What biaxial strain in the (001) plane brings the volume per atom of SiC (rock salt) to 8.677 Å³? We accept anything within 0.020 Å³ and find it with PET-OMat-S calculations in UPET 0.3.1. The list of possible settings is short: 0, +1, +2 and +3 %. Nothing outside that list can be run.

The first run is at 0 %, and it gives 8.363 Å³. The result is too low. It helps to recall that stretching a crystal usually gives it more volume. Following that, we try +2 %, which gives 8.567 Å³. From the last two runs, a linear estimate says about +3.1 %. We go to +3 %, as close as we can get, and the result is 8.676 Å³. That is within the tolerance of the target, so the search ends here.